This search concerns Ge2N2O (Imm2) and its lattice parameter b. The target is 9.001 Å, with a tolerance of 0.020 Å. The setting to vary is the share of Ge replaced by Si, and the runs use PBE in the unnamed plane-wave code. Runs can be carried out at 0, 25, 50, 75 and 100 % and at no other settings.

At 0 %, the first run gives 9.327 Å. With the starting setting at the edge of what is available and its result above the target, the search can only proceed in one direction. It moves to 25 %, where the calculation returns 9.225 Å.

By a linear estimate, the target lies at about 80 %. We take the nearest available setting, 75 %. The result is 9.005 Å. That meets the target of 9.001 Å. No further runs are needed.

The table below gives each run in turn. The sequence matches the order of the work.

| share replaced (%) | b (Å) |
|---|---|
| 0 | 9.327 |
| 25 | 9.225 |
| 75 | 9.005 |